Among 13 crystals that contain niobium, the aim was to find one whose Debye temperature is 676.1 K, give or take 10.0 K. Each candidate was calculated in turn with PBEsol, using Quantum ESPRESSO. Here are the mean nearest-neighbour distances of the candidates, as known from previous calculations:

| candidate | mean nearest-neighbour distance (Å) |
|---|---|
| KNbO2 (P6_3/mmc) | 2.2548 |
| Nb3Ir (Pm-3n) | 2.6292 |
| Na2TaNbO6 (R3) | 2.0119 |
| TiNb2C3 (Immm) | 2.1846 |
| TiNbPC (P4/mmm) | 2.3278 |
| HfNbC (R3m) | 2.1954 |
| Nb2Cd2O7 (Fd-3m) | 2.0402 |
| NaNbO2 (P6_3/mmc) | 2.1968 |
| LiNbO2 (P6_3/mmc) | 2.1101 |
| NbWMo2 (Cmmm) | 2.7113 |
| TiTaNb2 (Heusler) | 2.8172 |
| TiNbMo2 (Cmmm) | 2.6937 |
| NbMo3 (P4/mmm) | 2.7353 |

I chose candidates with one trend in mind: in earlier results for crystals that contain niobium, those with a larger mean nearest-neighbour distance tend to have a lower Debye temperature.

For NbMo3, the first candidate, the Debye temperature came out as 444.2 K. That is too low, so the next candidate had a smaller mean nearest-neighbour distance: TiNbPC, at 2.3278 Å. It gave 665.5 K. Drawing a straight line through the two latest results gives about 2.3083 Å for the mean nearest-neighbour distance. KNbO2, at 2.2548 Å, is the nearest of the remaining crystals, and its result was 601.4 K. The value for KNbO2 moved away from the target rather than towards it, a sign that the mean nearest-neighbour distance alone doesn't decide things. Being below the target, this pointed towards a smaller mean nearest-neighbour distance, so I took LiNbO2 next, with a mean nearest-neighbour distance of 2.1101 Å, and got 675.5 K. So this is the crystal in question, and the search ended after four runs.